Question: at which biaxial strain in the (001) plane does the density of AlGaPN (Pmm2) reach 3.971 g/cm³, within 0.007 g/cm³? Calculations with PBEsol in Quantum ESPRESSO 7.5 answer it. Runs are available only at -2, -1, 0, +1 and +2 %.

Run 1 at 0 % gives 3.904 g/cm³. Current value: too low. It is known that stretching a crystal usually lowers its density. That points to -1 %, which gives 3.938 g/cm³. By a straight line through the last two results, the target lies near -2.0 %. So the next run is at -2 %. It gives 3.974 g/cm³. This meets the target of 3.971 g/cm³. No further runs.